We look for the pressure that brings the minimum direct gap of NbPb2BiO6 (Pmm2) to 1.45 eV within 0.03 eV, calculating with rev-vdW-DF2 in Quantum ESPRESSO. The possible settings for a run are limited to 0, 2, 4 and 6 GPa, so the answer has to be found among these values.

Starting at 0 GPa, the result is 1.64 eV.

The value obtained at the extreme setting used first is too high. This leaves only the settings on one side to be examined, beginning with 4 GPa, for which the calculation gives 1.22 eV.

A linear estimate from the last two points puts the target near 1.8 GPa, so the run is made at 2 GPa, the closest setting available, and gives 1.43 eV.

This value satisfies the tolerance, so the protocol stops at this point.